I look for the pressure that gives SiGeO4 (P6_3) a density of 2.854 g/cm³, within 0.030 g/cm³. Method: PBE, run in Quantum ESPRESSO. Only 0, 3, 6, 9 and 12 GPa can be computed, so I stay with those.

The first run, at 6 GPa, gives 3.011 g/cm³.

The value so far is too high. Since pressure raises the density, I moved to 3 GPa, which gave 2.866 g/cm³.

That is within the tolerance, so I stop here.